Target: a longitudinal speed of sound of 5.9 km/s, within 0.2 km/s. Candidates: 8 crystals of four elements. Method: PBEsol in Quantum ESPRESSO, one candidate per run. The mean atomic mass is known for every candidate. It is listed below.

| candidate | structure | mean atomic mass (u) |
|---|---|---|
| ZrBN2Cl | I-4m2 | 33.10 |
| Cs2NaScF6 | Fm-3m | 44.78 |
| SiGe2SnO8 | P2/m | 35.00 |
| AlB3AsP3 | P3m1 | 28.41 |
| MgZnCdO3 | Imm2 | 41.68 |
| Cs2IBrO6 | Cm | 56.86 |
| Zn2HgSe2S | Imm2 | 86.89 |
| Y2HfGeO7 | Cm | 49.18 |

The choice follows a trend from earlier results for crystals of four elements: where the mean atomic mass is higher, the longitudinal speed of sound is mostly lower.

First, Cs2IBrO6: the longitudinal speed of sound is 2.8 km/s. Since this is too low, a crystal with a lower mean atomic mass is taken next: AlB3AsP3, with a mean atomic mass of 28.41 u, which gives 8.6 km/s. A straight line gives about 41.65 u for the mean atomic mass. Among the remaining crystals, MgZnCdO3 (41.68 u) is nearest. The result is 5.6 km/s. Since the value is too low, we try SiGe2SnO8. Its mean atomic mass of 35.00 u is lower. The result is 8.2 km/s. We report a negative result. Based on the data and the selection rule, the sought crystal should have a mean atomic mass from 35.00 u to 41.68 u. The remaining candidates all lie outside this interval. MgZnCdO3 came closest, with 5.6 km/s.